## CaRuPbBiO6 (F-43m): setting the density by pressure

At which pressure does CaRuPbBiO6 (F-43m) reach a density of 7.655 g/cm³, to within 0.050 g/cm³? This is settled by PET-OMat-S calculations run in UPET. Runs can be done at 0, 5, 10 and 15 GPa only.

Starting point 0 GPa yields 7.317 g/cm³. Because pressure raises the density, a value that is too low means stepping toward 10 GPa. Result: 7.799 g/cm³.

Fitting a straight line to the last pair of runs points to about 7.0 GPa. At 5 GPa, the nearest setting on offer, the result is 7.569 g/cm³. Closing this search with no hit. Best result is 7.569 g/cm³ from 5 GPa. The target, 7.655 g/cm³, falls between the results for the adjacent settings 5 GPa and 10 GPa, and a straight line between them would reach it near 6.9 GPa.

Runs so far, in chronological order:

```
pressure (GPa)	density (g/cm³)
0	7.317
10	7.799
5	7.569
```